# Finding the biaxial strain in the (001) plane that gives Pd3As (I-4) a target in-plane stress

This entry searches for the biaxial strain in the (001) plane at which Pd3As (I-4) has an in-plane stress of 1.01 GPa, within 0.20 GPa. All runs use PET-MAD-S 1.6 in UPET. Runs are available only at -2, -1, +1 and +2 %.

Starting at −2 % gives −2.19 GPa. So far the value is too low. The search moves to +1 % because more stretching needs more tensile stress. Result: 1.01 GPa. This meets the target of 1.01 GPa. No further runs.